Screening of sheets that contain bismuth for a target electron affinity

Among 9 sheets that contain bismuth, we seek a crystal whose electron affinity equals 4.56 eV to within 0.01 eV. Candidates are calculated one after the other with PBE, using VASP. The structures used here are those obtained earlier by relaxation with PBEsol.

From earlier calculations, the band gap of the candidates is as follows.

```
candidate       band gap (eV)
Bi3Sb3Te2Se3S4          0.757
Bi2Sb2Te2SeS3           1.092
NaBiCl4                 2.861
AgBiCl4                 1.691
BiSbTeSe2               0.902
BiSbTeS2                1.194
BiSbTeSeS               1.033
Bi4Sb2Se9               0.677
NaAgBi2Cl8              1.666
```

Earlier results for sheets that contain bismuth show that those with a larger band gap mostly have a smaller electron affinity. This guides the choice of the next candidate.

AgBiCl4 is calculated first and gives 4.51 eV. This is too low, so a crystal with a smaller band gap is taken next: BiSbTeS2, with a band gap of 1.194 eV. It gives 4.78 eV. Joining the two most recent results by a straight line indicates a band gap of about 1.599 eV. Among those left, NaAgBi2Cl8 (1.666 eV) lies nearest and gives 4.56 eV. With this result the search among the crystals is complete, after three runs.